This section finds the biaxial strain in the (001) plane giving TiO2 (rutile) a density of 4.35 g/cm³, within 0.02 g/cm³, using PET-MAD-S 1.6 calculations in UPET 0.3.1. No runs are provided outside the set -3, -1.5, 0, +1.5 and +3 %.

The search starts at +3 %, which gives 4.07 g/cm³.

Value so far: too low. Physically, stretching a crystal usually lowers its density. The search therefore moves to +1.5 %, with the result 4.16 g/cm³.

A linear estimate based on the last two runs gives -1.7 %. The closest available setting is -1.5 %. It yields 4.34 g/cm³.

The result matches 4.35 g/cm³ within the tolerance. The search ends after three runs.